The goal is to find which of 12 crystals that contain calcium has a minimum direct gap of 1.54 eV, within 0.20 eV. The minimum direct gap is calculated with HSE06 in VASP, one candidate at a time. Earlier calculations provide the mean nearest-neighbour distance of all candidates. These values are listed below.

\begin{tabular}{lrr}
\hline
candidate & structure & mean nearest-neighbour distance (Å) \\
\hline
Ca2NbAlO6 & Fm-3m & 2.0502 \\
CaHfN2 & I4\_1/amd & 2.2079 \\
CaNbNO2 & P4mm & 1.9960 \\
Ca2SnO4 & I4/mmm & 2.0641 \\
Ca2HgC3N6 & C2/m & 1.5335 \\
CaGaAsO & P6\_3mc & 2.1288 \\
Ca2MgO3 & P-3m1 & 2.2887 \\
CaInAsO & P6\_3mc & 2.2915 \\
Ca8Bi3SbO2 & Amm2 & 2.7177 \\
Ca3SnO & Pm-3m & 2.6163 \\
Ca2HfO4 & I4/mmm & 2.0779 \\
CaSiO3 & cubic perovskite & 1.9328 \\
\hline
\end{tabular}

Among crystals that contain calcium, a larger mean nearest-neighbour distance mostly goes with a smaller minimum direct gap. This is known from earlier results. It helps us choose the next candidate. First, Ca2HfO4 is calculated. The result is 5.47 eV. This result is too high. So the next candidate should have a larger mean nearest-neighbour distance. I chose Ca3SnO, with a mean nearest-neighbour distance of 2.6163 Å. It gives 0.44 eV. This result is too low. So the next candidate should have a smaller mean nearest-neighbour distance. I chose CaInAsO, with a mean nearest-neighbour distance of 2.2915 Å. It gives 1.59 eV. The result lies within the tolerance. This crystal is the answer, found after three runs.